The question is at which biaxial strain in the (11-20) plane the volume per atom of GaInO3 (R3c) reaches 11.751 Å³, within 0.040 Å³. I answer it with PBE calculations in VASP 6.6.1. My calculations are restricted to the settings -3, -1.5, 0, +1.5 and +3 %, so I cannot evaluate any value in between.

At 0 %, the first calculation yields 11.518 Å³. So far the value is too low. It is known that stretching a crystal usually gives it more volume. I therefore choose +3 % as the next setting and obtain 11.936 Å³.

A straight line through the last two runs reaches the target at about +1.7 %. The nearest available setting is +1.5 %, which gives 11.727 Å³. With this the target is met, and I close the search after three runs.